The aim is to find the pressure giving Si5Sn2C (Cmm2) a lattice parameter c of 5.495 Å, accurate to 0.004 Å. Each run is an r2SCAN calculation in VASP. Any answer must be taken from the settings that can actually be run, which are 0, 1, 2, 3 and 4 GPa.

We start at 0 GPa, which gives 5.515 Å. So far the result is too high, and we know that pressure usually shortens the lattice parameters. That points to 1 GPa as the next setting. It gives 5.495 Å. The result lies within the tolerance, which ends the search after two runs.